## A set defect formation energy sought among point defects in crystals that contain tantalum

Task: find which of 13 point defects in crystals that contain tantalum had a defect formation energy of 2.3 eV, within 0.2 eV. The defect formation energy was calculated with PBE in VASP 6.6.1, one candidate at a time.

Earlier calculations had given the maximum shift of a host atom for every candidate. These values are listed below.

```
candidate   crystal structure                                                      defect  max. shift of a host atom (Å)
Hf3TaSi8                 C222  Si vacancy (next to 4 Hf, 9 Si and 1 Ta), cell of 23 atoms                           0.09
K3Ta2NbO9               P-3m1                                Ta vacancy, cell of 29 atoms                           0.35
Ta2Si                  I4/mcm                         Ta-on-Si antisite, cell of 24 atoms                           0.06
Ti2Ta3NbC6                 Pm                            N interstitial, cell of 25 atoms                           0.18
LuYTa2O8                   C2           Lu-on-Ta antisite (site 1 of 2), cell of 24 atoms                           0.27
ScTaSi2O8               I-4m2                   O vacancy (site 2 of 2), cell of 35 atoms                           0.22
TaWCN                    Pmm2                                 W vacancy, cell of 31 atoms                           0.14
TaW2N3                  P-6m2                            H interstitial, cell of 25 atoms                           0.06
TiTaNbC3                 P2/m                         Nb-on-Ta antisite, cell of 24 atoms                           0.01
ZrTaB2                   R-3m                         Zr-on-Ta antisite, cell of 28 atoms                           0.06
TaRuN                  P4/nmm                         Ru-on-Ta antisite, cell of 24 atoms                           0.35
TaSiSnC                  Pmm2                                Ta vacancy, cell of 31 atoms                           0.45
TaNbWP3                  P3m1                         Nb-on-Ta antisite, cell of 24 atoms                           0.00
```

For point defects in crystals that contain tantalum, earlier results showed maximum shift of a host atom and defect formation energy rising together: where the maximum shift of a host atom was larger, the defect formation energy was mostly higher as well. The candidates were chosen accordingly.

A first calculation on the Lu-on-Ta antisite in LuYTa2O8 gave a defect formation energy of 3.9 eV. To bring the value down toward the target, a smaller maximum shift of a host atom was tried: the O vacancy in ScTaSi2O8, at 0.22 Å, which gave 5.2 eV. Against the rule of thumb, the value for the O vacancy in ScTaSi2O8 moved further from the target. So the maximum shift of a host atom was not the only factor, and the search continued. Result too high. Moved to a smaller maximum shift of a host atom with the W vacancy in TaWCN (0.14 Å): 3.8 eV. Result too high. Moved to a smaller maximum shift of a host atom with the Si vacancy in Hf3TaSi8 (0.09 Å): 2.2 eV. That matched the target of 2.3 eV within the tolerance, and the search among crystals stopped here.